You want to know what biaxial strain in the (0001) plane brings the elastic constant C12 of SiC (wurtzite) to 92.9 GPa, give or take 2.0 GPa. I find out with PBEsol in Quantum ESPRESSO 7.5. Keep in mind that the setup allows 0, +1, +2 and +3 % and nothing else.

The first run, at 0 %, gives 111.0 GPa. The first run was made at an extreme of the available settings, and the value obtained was too high. Only the settings on one side therefore remain, and +1 % is taken next. It gives 93.6 GPa. That is within the tolerance, and the search stops here.